## A target electron affinity among films with (100) faces

We searched 12 films with (100) faces for an electron affinity of 4.993 eV (tolerance 0.090 eV), calculating one candidate after another with PBE+D4 in VASP. Before the calculations, the structures were relaxed using PBE. The table gives the band gap of each candidate, taken from earlier calculations.

\begin{tabular}{lrrr}
\hline
candidate & crystal structure & film & band gap (eV) \\
\hline
Zn2CdSeS2(100) & Imm2 & 4.0 Å & 2.3 \\
KAlF4(100) & – & 7 Å, F at the surface & 6.4 \\
In2Se3(100) & Imm2 & 4.2 Å & 1.8 \\
InHO2(100) & Pmn2\_1 & 13.3 Å & 1.5 \\
KAlBrF3(100) & – & 7 Å, Br at the surface & 4.4 \\
Mg5TeSe3S(100) & Imm2 & 8.6 Å & 2.0 \\
KAlClF3(100) & – & 7 Å, Cl at the surface & 5.1 \\
MgSiO3(100) & C2/m & 18.8 Å & 4.4 \\
Ga2O3(100) & C2/m & 18.2 Å & 2.0 \\
CaMgH4(100) & P2\_1/m & 17.3 Å & 2.5 \\
Al2O3(100) & C2/m & 11.6 Å & 4.3 \\
KAlHF3(100) & – & 7 Å, H at the surface & 5.6 \\
\hline
\end{tabular}

For films with (100) faces, earlier results show that a larger band gap mostly goes with a smaller electron affinity. The choice of candidate follows this.

The first candidate is CaMgH4(100), with an electron affinity of 3.338 eV.

Since the value falls short, we chose InHO2(100), with a smaller band gap of 1.5 eV, and obtained 4.909 eV.

This crystal matches the target of 4.993 eV, and the search stops.